Problem: find one of 8 crystals that contain silicon with a minimum optical phonon frequency of 160 cm⁻¹, allowing 2 cm⁻¹. Calculations use PBEsol in Quantum ESPRESSO, one candidate at a time. Values of volume per atom for the candidates, known from earlier calculations, are given in the table.

```
candidate  structure  volume per atom (Å³)
Si7Ge          P-43m                20.322
SnSiO4        Pmn2_1                 9.941
Si4SnC5          I-4                11.254
SnSiO4        P2_1/c                 9.836
SiO2            Ama2                15.336
Si2CO6            C2                10.278
NiPtSiGe        P4mm                13.594
SnSiO4          Pnc2                 9.793
```

The choice is guided by a trend seen in earlier results for crystals that contain silicon: a larger volume per atom mostly comes with a lower minimum optical phonon frequency.

Start with SiO2. The result is 31 cm⁻¹. The result falls short of the target. We therefore choose SnSiO4 (Pnc2), whose volume per atom is smaller (9.793 Å³), and obtain 161 cm⁻¹. This crystal is the one sought, and the search ends.